A search over the strain along [001] under uniaxial stress for a wanted density of YZn (CsCl type)

Target: a density of 6.181 g/cm³ for YZn (CsCl type), within 0.005 g/cm³, reached by adjusting the strain along [001] under uniaxial stress. Method: LDA, in GPAW. The possible settings for a run are limited to -3, -1.5, 0, +1.5 and +3 %, so the answer has to be found among these values.

Starting at 0 %, the result is 6.142 g/cm³. The value so far is too low. Since stretching a crystal usually lowers its density, the next run moves to -1.5 %, which gives 6.166 g/cm³. From the last two results a linear estimate of -2.4 % follows. The nearest available setting to this is -3 %, which gives 6.192 g/cm³. The search ends without a match. Between -3 % and -1.5 % there is no further setting, and the target of 6.181 g/cm³ lies between their results. Neither is close enough. The nearer result belongs to -3 %, namely 6.192 g/cm³. Interpolating linearly, the target would be reached at about -2.4 %.